## Finding the pressure that gives Si3Ge (Pmm2) a chosen band gap

We want the pressure at which Si3Ge (Pmm2) has a band gap of 0.280 eV, with a tolerance of 0.004 eV. Each run is a PBEsol calculation in VASP 6.6.1. The available settings are 0, 1, 2, 3 and 4 GPa. Values between them cannot be run.

Starting at 0 GPa, the calculation gives 0.343 eV. The result of the first run, made at the edge of the range of settings, was above the target. This leaves settings on one side only. Of these, 1 GPa is run next, with the result 0.321 eV.

A straight line through the last two runs reaches the target at about 2.9 GPa. The nearest available setting is 3 GPa, and it gives 0.279 eV. This is within the tolerance, so the search ends.

The following table summarizes every run above, listed in the sequence in which it was done.

| pressure (GPa) | band gap (eV) |
|---|---|
| 0 | 0.343 |
| 1 | 0.321 |
| 3 | 0.279 |